**Finding a crystal with a wanted volume per atom among crystals of space group I4/mmm**

Which of 16 crystals of space group I4/mmm has a volume per atom of 16.9 Å³, within 0.9 Å³? We compute the volume per atom one candidate at a time with SevenNet-0 in SevenNet. Candidates and their mean atomic mass, known beforehand:

| candidate | mean atomic mass (u) |
|---|---|
| Ta2O5 | 63.1 |
| Na3BrCl2 | 36.6 |
| CsRb3Br2F2 | 73.4 |
| Nd2NiO4 | 58.7 |
| ZrAu2 | 161.7 |
| CaO2 | 24.0 |
| ZrCo2Si6 | 42.0 |
| HfAl3 | 64.9 |
| Hf2Nb3N5 | 70.6 |
| NbMo2 | 94.9 |
| Cs2HgPdCl6 | 78.6 |
| SmGa2Pd2 | 100.5 |
| RbKLa2Sn4O12 | 53.5 |
| LaNi2P2 | 63.6 |
| Mg5Cd2O7 | 32.7 |
| La2CuO4 | 57.9 |

Among crystals of space group I4/mmm, a higher mean atomic mass has mostly gone with a larger volume per atom in earlier results. The choice follows this.

First up is LaNi2P2: 15.5 Å³. Below the target, hence Hf2Nb3N5 next, whose mean atomic mass of 70.6 u is higher. Result: 11.4 Å³. Hf2Nb3N5 took the value further from the target despite its mean atomic mass, so the rule of thumb has limits here. We continue. Since the value is too low, we pick NbMo2 with its higher mean atomic mass (94.9 u) and obtain 16.7 Å³. The target, 16.9 Å³, is met within tolerance, so the search ends with this crystal after three runs.